At which biaxial strain in the (0001) plane does the volume per atom of MgCdTeS (P3m1) reach 29.34 Å³, within 0.05 Å³? Calculations with PET-OMAD-S in UPET are used to find out. For this, the options are 0, +1, +2 and +3 %, with nothing outside that list.

Run one is at 0 % and comes out at 28.45 Å³. +2 % comes next, because the value is too low and stretching a crystal usually gives it more volume. This run gives 29.07 Å³. Using a straight line through the two latest runs, the estimate is about +2.9 %. The nearest setting available is +3 %. Result: 29.37 Å³. This is close enough to 29.34 Å³, and the search ends.